The thickness of a film with (110) faces at which AlCo (CsCl type) reaches a target density of states near the Fermi level

Runs with PBE in VASP are used to determine the thickness of a film with (110) faces at which AlCo (CsCl type) has a density of states near the Fermi level of 0.59 states/eV per atom, within 0.02 states/eV per atom. Calculations are available only at 6, 10.1, 14.1 and 18.1 Å.

The initial calculation, at 14.1 Å, returns 0.51 states/eV per atom.
Too low, but with only one point the direction is unclear. A second run at 18.1 Å gives 0.49 states/eV per atom.
This moved away from the target. A run on the other side, at 6 Å, gives 0.88 states/eV per atom.
Between 6 Å and 14.1 Å the value must pass the target. At 10.1 Å, in between, the result is 0.59 states/eV per atom.
This meets the target within the tolerance, so the search is complete after four runs.